This search finds the biaxial strain in the (0001) plane for which the density of TiAsCl (P3m1) equals 4.240 g/cm³ within 0.007 g/cm³. Calculations: PBE+D3(BJ), GPAW 26.7.0. We can only run the calculations at -1, -0.5, 0, +0.5 and +1 %.

At 0 %, the first run gives 4.306 g/cm³.
So far the result is too high. We know that stretching a crystal usually lowers its density. This points to +0.5 %, which gives 4.273 g/cm³.
A straight line through the last two runs reaches the target near +1.00 %. The closest available setting is +1 %, which gives 4.240 g/cm³.
The value is close enough. The search ends after three runs.